**Adjusting share of Se replaced by S to reach a target band gap for La2Se2O (P2_1/c)**

We sought the share of Se replaced by S at which the band gap of La2Se2O (P2_1/c) reaches 2.121 eV, within 0.010 eV, using PBEsol calculations in VASP 6.6.1. Runs are available at 0, 12.5, 62.5, 87.5 and 100 % and at no other settings.

At 12.5 %, the calculated value is 2.043 eV. As the result lies below the target and one point alone does not show which way to proceed, we tried 0 % next, obtaining 2.022 eV.

A straight line through the last two runs reaches the target at about 59 %. The nearest available setting is 62.5 %, which gives 2.089 eV. The last two values, joined by a straight line, point to about 92 %. Since 87.5 % is the closest available setting, it was used next and gives 2.116 eV. With the target of 2.121 eV now matched within the tolerance, the search ends after four runs.